Dependence of the lattice parameter a of Mg2Ni (P6_222) on pressure

For Mg2Ni (P6_222), the pressure that gives a lattice parameter a of 5.0528 Å within 0.0200 Å is determined with SevenNet-0, using SevenNet 0.13.0. Only the settings 0, 5, 10, 15 and 20 GPa are available for runs.

The first run, at 10 GPa, gives 5.0043 Å.

The value obtained so far is too low. Since pressure usually shortens the lattice parameters, 5 GPa was run next, and 5.0804 Å was obtained.

Between the adjacent settings 5 GPa and 10 GPa the result passes 5.0528 Å, but neither run is within the tolerance. The search therefore ends with no setting found. 5.0804 Å, for 5 GPa, is the closest value, and a straight line between the two results reaches 5.0528 Å at about 6.8 GPa.